For Na2Se (antifluorite), the task is to find the biaxial strain in the (001) plane at which the minimum direct gap comes to 2.75 eV, give or take 0.01 eV. The runs were done with HSE06@PBE in GPAW. For the crystal structures, a relaxation with another method, PBEsol, was done first. One thing to be aware of is that the setting cannot be varied freely. Runs are possible at 0, +1, +2 and +3 % and at no other values.

At 0 %, the starting point, the result is 2.93 eV. Starting at an extreme setting has a useful consequence here: the value was too high, so every remaining candidate lies on the same side. The next run used +2 % and returned 2.81 eV.

A straight line through the last two runs reaches the target at about +3.0 %. The nearest setting available is +3 %, which gives 2.74 eV. That is close enough to 2.75 eV, so no further runs were needed.